I looked for the biaxial strain in the (0001) plane at which the density of AlAgTe2 (P-3m1) reaches 6.45 g/cm³, within 0.01 g/cm³, by calculating it with PBEsol in SIESTA 5.4.2. Only -1.5, 0, +1.5 and +3 % can be used as settings.

The first run, at 0 %, gives 6.61 g/cm³. I found the value to be too high. As stretching a crystal usually lowers its density, the next setting to try was +1.5 %, and it gave 6.53 g/cm³.

A straight line through the last two runs reaches the target at about +3.0 %. The nearest available setting is +3 %, which gives 6.45 g/cm³. This meets the target: at +3 %, the value is 6.45 g/cm³.

For reference, all of these runs are collected in the following table in the order I made them.

| strain (%) | density (g/cm³) |
|---|---|
| 0 | 6.61 |
| 1.5 | 6.53 |
| 3 | 6.45 |